For Si5GeN8 (Pm), the biaxial strain in the (010) plane is sought at which the mean nearest-neighbour distance equals 1.748 Å to within 0.001 Å. The runs are done with LDA in VASP 6.6.1. Runs are available only at 0, +0.8, +1.6 and +2.4 %.

At 0 %, the first result is 1.734 Å. It is known that stretching a crystal usually moves its atoms apart. The value so far being too low, +0.8 % was chosen next and gave 1.741 Å. A linear estimate from the last two results puts the target near +1.60 %. The closest setting is +1.6 %, which gives 1.748 Å. The target is reached at +1.6 %, with 1.748 Å. In total, three runs were needed.